Data on CO2 (P3_221): lattice parameter c versus pressure

The aim here is to find the pressure at which the lattice parameter c of CO2 (P3_221) reaches 4.560 Å within 0.003 Å, using SevenNet-l3i5+D3(BJ) calculations in SevenNet 0.13.0. Runs are available at 0, 2.5, 5, 7.5 and 10 GPa and at no other settings, which means the setting in question can only be one of these.

The initial run is made at 0 GPa and gives 4.609 Å. It is known that pressure usually shortens the lattice parameters. With the current value too high, this pointed the search toward 2.5 GPa, and the run there gave 4.592 Å. From a straight line through the last two runs, the target should be reached at about 7.2 GPa. The next run is therefore made at 7.5 GPa, the nearest setting available, and gives 4.560 Å. This lies within the tolerance, so the search ends here after three runs.